## Searching among crystals that contain gallium for a wanted formation energy

Out of 10 crystals that contain gallium, we look for a crystal whose formation energy comes to −0.2359 eV/atom, allowing 0.0300 eV/atom. Its formation energy is computed candidate by candidate with PBEsol in VASP. We already have the mean atomic mass for all candidates, and it is listed below.

<table>
<tr><th>candidate</th><th>structure</th><th>mean atomic mass (u)</th></tr>
<tr><td>GaInCo6N2</td><td>P4/mmm</td><td>57</td></tr>
<tr><td>Ga2In3As2P3</td><td>R3m</td><td>73</td></tr>
<tr><td>GaIn4B3Sb8</td><td>P3m1</td><td>96</td></tr>
<tr><td>Al6GaAs7</td><td>I-4m2</td><td>54</td></tr>
<tr><td>Y2ScAlGa4N8</td><td>P3m1</td><td>40</td></tr>
<tr><td>GaAlAs2</td><td>I-42d</td><td>62</td></tr>
<tr><td>CaLiGaAs2</td><td>P3m1</td><td>53</td></tr>
<tr><td>GaSb</td><td>I-4m2</td><td>96</td></tr>
<tr><td>Al2Ga4P3N3</td><td>Pm</td><td>39</td></tr>
<tr><td>GaIn2Sb3</td><td>Cc</td><td>111</td></tr>
</table>

Earlier results for crystals that contain gallium show that those with a higher mean atomic mass mostly have a higher formation energy as well. This trend guides the choice of which candidate to try next. Our first calculation is for GaIn2Sb3, and it returns a formation energy of −0.0838 eV/atom. Because the last value is too high, the next candidate should have a lower mean atomic mass. GaIn4B3Sb8, at 96 u, is chosen and yields 0.3232 eV/atom. GaIn4B3Sb8 brings the value further from the target, contrary to the guide. The mean atomic mass is therefore not all that counts, and the search continues. Being above the target, the result points toward a lower mean atomic mass, so we calculate GaInCo6N2 (57 u) and find −0.2203 eV/atom. With that, the search is over, since this crystal matches the target within the tolerance after three runs.